Among 10 crystals that contain hafnium, which one has a minimum direct gap of 0.46 eV (within 0.10 eV)? We compute candidates singly with rev-vdW-DF2 in CP2K. The table below lists the volume per atom for each candidate, taken from earlier calculations.

\begin{tabular}{lrr}
\hline
candidate & structure & volume per atom (Å³) \\
\hline
Hf2SeSCl4 & P4/mmm & 30.9 \\
HfO2 & P4\_2/nmc & 10.9 \\
Hf2PtSe2S4 & P-3m1 & 21.9 \\
ZrHfO4 & C2/m & 13.9 \\
HfPtSe4 & P2/m & 23.7 \\
Sr3ZrHfTiO9 & Amm2 & 13.5 \\
HfS2 & P4\_2/nmc & 20.1 \\
HfGe5N8 & I-4 & 12.3 \\
ZrHfO4 & I-4m2 & 14.2 \\
Zr2HfTiO8 & C222 & 13.6 \\
\hline
\end{tabular}

Earlier results for crystals that contain hafnium show that those with a larger volume per atom mostly have a smaller minimum direct gap. We use this to guide the choice.

The search begins with HfS2 and obtains 0.81 eV. The result exceeds the target. Next comes HfPtSe4, whose volume per atom is larger at 23.7 Å³, and it yields 0.51 eV. The result satisfies the target 0.46 eV, so the search ends here. It takes two runs.